# MgAg (CsCl type): reaching a target mean nearest-neighbour distance by varying the pressure

Target: a mean nearest-neighbour distance of 2.719 Å for MgAg (CsCl type), within 0.004 Å. The pressure is varied. Runs use PBEsol+D3(BJ) in GPAW. Runs are available only at 0, 2, 4, 6 and 8 GPa.

Starting at 0 GPa gives 2.791 Å.

Current value: too high. It is known that pressure usually brings the atoms closer together. That points to 2 GPa, which gives 2.770 Å.

By a straight line through the last two results, the target lies near 6.9 GPa. So the next run is at 6 GPa. It gives 2.735 Å.

The last two runs, joined by a straight line, point to about 7.8 GPa. The closest available setting is 8 GPa, which gives 2.719 Å.

That is close enough to 2.719 Å. Search done after four runs.